Among 10 films that contain oxygen, one with an ionisation energy of 8.4 eV, within 0.2 eV, was sought by calculating candidates in sequence with CP2K 2026.2 and PBE+D3(BJ). Before these calculations, I relaxed the crystal structures with PBE. Earlier calculations give the band gap for every candidate, as shown below.

```json
[
  {"candidate": "MgZnO2(11-20)", "crystal structure": "P3m1", "film": "8.2 Å", "band gap (eV)": 2.10},
  {"candidate": "Na6HgPb2O6(110)", "crystal structure": "–", "film": "7 Å, Pb at the surface", "band gap (eV)": 1.40},
  {"candidate": "BaMgC2O6(11-20)", "crystal structure": "R-3m", "film": "7.6 Å", "band gap (eV)": 3.79},
  {"candidate": "NaSbO3(10-11)", "crystal structure": "R-3", "film": "9.0 Å", "band gap (eV)": 1.75},
  {"candidate": "LaLuO3(100)", "crystal structure": "Pnma", "film": "12.0 Å", "band gap (eV)": 3.10},
  {"candidate": "GaInO3(0001)", "crystal structure": "R-3", "film": "14.3 Å", "band gap (eV)": 1.54},
  {"candidate": "AlGaO3(11-20)", "crystal structure": "R-3", "film": "4.9 Å", "band gap (eV)": 1.94},
  {"candidate": "Na6Cu2HgO6(110)", "crystal structure": "–", "film": "7 Å, Cu at the surface", "band gap (eV)": 0.34},
  {"candidate": "SiO2(0001)", "crystal structure": "P3_221", "film": "7.4 Å", "band gap (eV)": 4.07},
  {"candidate": "SnSiO4(100)", "crystal structure": "P2_1", "film": "9.3 Å", "band gap (eV)": 2.56}
]
```

Among films that contain oxygen, a larger band gap has mostly gone with a higher ionisation energy in earlier results. This guided the choice of candidates. A first calculation for Na6HgPb2O6(110) gave 4.3 eV. As the result was below the target, the next candidate needed a larger band gap. SiO2(0001), with 4.07 eV, gave 8.5 eV. This crystal is the one that was sought, and the search ended after two runs.